Among 12 crystals that contain carbon, the one with a minimum direct gap of 1.0 eV is to be found, to within 0.2 eV. The candidates are calculated one at a time in VASP 6.6.1 with SCAN. The table below gives the mean nearest-neighbour distance for each candidate, as obtained in earlier calculations.

```
candidate          mean nearest-neighbour distance (Å)
LiC (Immm)                                        1.72
SiC (zinc blende)                                 1.88
MgBeC4 (Cmmm)                                     1.48
Si3GeSnC3 (C2)                                    1.99
SiC (P-6m2)                                       1.77
NaCNO (R3m)                                       1.50
CaCN2 (R-3m)                                      1.53
Si4GeC5 (P3m1)                                    1.89
KCdCO3F (P-6m2)                                   1.76
Al4C3 (R-3m)                                      1.96
K2PtC2 (P-3m1)                                    2.10
HfC (P6_3mc)                                      2.14
```

Among crystals that contain carbon, a larger mean nearest-neighbour distance has mostly been found together with a smaller minimum direct gap in earlier results. The search is guided by this rule.

The first candidate is NaCNO, for which a minimum direct gap of 5.1 eV is obtained. The value is too high. The next candidate is therefore K2PtC2, whose mean nearest-neighbour distance of 2.10 Å is larger, and 1.0 eV is found for it. Since the result is close enough to the target, 1.0 eV, this crystal is taken as the answer.